For Al5InTe3Se3 (single layer), the biaxial strain in its plane is sought at which the effective electron mass equals 0.246 mₑ to within 0.006 mₑ. The runs were made in CP2K with LDA. Calculations can be carried out only at the following settings: 0, +1, +2 and +4 %.

A first run was made at 0 %, giving 0.330 mₑ. The first run was made at an end of the available range, and the value obtained was too high. Only settings on one side therefore remain, and +1 % is used next. A value of 0.285 mₑ is obtained. The linear estimate based on the last two runs is about +1.9 %. Since +2 % is the nearest available setting, it was chosen, giving 0.250 mₑ. The result lies within the tolerance of the target, and no further runs are made. In total, three runs were required.

The table below lists every run described above, in chronological order.

```
strain (%)	electron mass (mₑ)
0	0.330
1	0.285
2	0.250
```